Mean nearest-neighbour distance of Si (Ia-3) as a function of pressure

The pressure at which the mean nearest-neighbour distance of Si (Ia-3) equals 2.321 Å, to within 0.001 Å, is found by calculations in UPET with PET-MAD-S 1.6. The set of settings for which results can be obtained is limited to 0, 1.5, 3 and 4.5 GPa.

A first calculation at 0 GPa returns 2.325 Å. The current result is too high. It is known that pressure usually brings the atoms closer together. The search therefore moves to 1.5 GPa, which yields 2.321 Å. The tolerance is met, so no further run is needed.